Control of the density of Al2InNi (P2/m) through the biaxial strain in the (001) plane

This section determines the biaxial strain in the (001) plane at which Al2InNi (P2/m) has a density of 5.66 g/cm³, to within 0.02 g/cm³, using PBE calculations in VASP. I could run the calculations only at the following settings: -2.4, -1.2, 0, +1.2 and +2.4 %.

A first run at −2.4 % resulted in 5.74 g/cm³. The last result was too high, and because stretching a crystal usually lowers its density, the following run used −1.2 %. It returned 5.65 g/cm³. This meets the target: at −1.2 %, the value is 5.65 g/cm³. The search took two runs.